Screening crystals of space group P4/nmm for a target elastic constant C12

This search looks for a crystal with an elastic constant C12 of 194 GPa, within 9 GPa, among 11 crystals of space group P4/nmm. Each candidate in turn gets an r2SCAN calculation in the unnamed code.

For each candidate, earlier calculations supply the volume per atom, shown in the table that follows.

| candidate | volume per atom (Å³) |
|---|---|
| NaZnGe | 20.110 |
| RbMgBi | 35.999 |
| YTiSn | 24.106 |
| KLaHfO4 | 15.726 |
| ZrAg | 20.008 |
| TaPd | 16.389 |
| TaVN | 11.528 |
| TaSN | 12.810 |
| NaMgP | 21.273 |
| BaSrHfTiO6 | 13.356 |
| MoSiAs | 15.366 |

The choice follows a trend in earlier results for crystals of space group P4/nmm: where the volume per atom is larger, the elastic constant C12 is mostly lower.

We start with NaZnGe, which gives 19 GPa. To bring the result up toward the target, we choose a smaller volume per atom: TaVN with 11.528 Å³, giving 228 GPa. A linear estimate from the last two results points to a volume per atom near 12.924 Å³. The closest remaining candidate is TaSN, at 12.810 Å³, and it yields 191 GPa. That identifies the crystal in question, which ends the search after three runs.